Which strain along [001] under uniaxial stress brings the band gap of BaLiGaP2 (I-4m2) to 0.52 eV, give or take 0.02 eV? Runs with WC in SIESTA 5.4.2 settle it. The structures themselves come from an earlier relaxation with PBEsol. The available runs cover -2, -1, 0, +1 and +2 % and nothing in between.

We start at 0 % and obtain 0.35 eV. The value is below the target. One point gives no direction, so we try -2 % next and get 0.17 eV. A linear estimate based on the last two runs lands at about +1.9 %, so the next run uses +2 %, the nearest available setting. It gives 0.51 eV. With the target reached within the tolerance, no further runs are needed. In total the search took three runs.